The search looks among 9 crystals that contain zinc for one with a formation energy of −0.80 eV/atom, within 0.09 eV/atom. Candidates are calculated one by one with SevenNet-0 in SevenNet. The table lists the volume per atom of each candidate from earlier calculations.

```
candidate  structure  volume per atom (Å³)
ZnHg2S3         P3m1                24.689
ZnF2          rutile                12.230
MgZn2       P6_3/mmc                16.803
ZnHgO2         P-4m2                15.213
Mg5Zn2O7      I4/mmm                 9.806
MnZn4          Im-3m                17.314
Zn3Cu2O5         R3m                12.122
Mg2ZnCuO4      P-6m2                11.438
MgZnSe2          R3m                25.275
```

Earlier data on crystals that contain zinc show that the formation energy is mostly higher where the volume per atom is larger. This holds for crystals that contain zinc and directs the search.

The first candidate is Mg2ZnCuO4, with a formation energy of −1.81 eV/atom. The result falls short of the target. MnZn4, whose volume per atom is larger at 17.314 Å³, follows and gives 0.14 eV/atom. The last two results, joined by a straight line, point to a volume per atom of about 14.481 Å³. ZnHgO2, at 15.213 Å³, is the closest left and gives −0.82 eV/atom. This is the crystal sought. The search took three runs.